Calculations with PBEsol in SIESTA were run for MnGaGe (P4/nmm) to find the thickness of a film with (100) faces giving a maximum atomic spin moment of 3.285 μB, within 0.020 μB. The geometries came from an earlier relaxation with PBE. The available settings were 3.9, 5.9, 7.9 and 9.9 Å, and no runs were made at other values.

Starting at 7.9 Å, the calculation returned 2.915 μB. This came out too low, but one run alone did not show the direction, so a second run followed at 5.9 Å, giving 3.006 μB.

The result improved but still missed the target, so the search moved further, to 3.9 Å, giving 3.275 μB. This was within the tolerance, and the search ended there.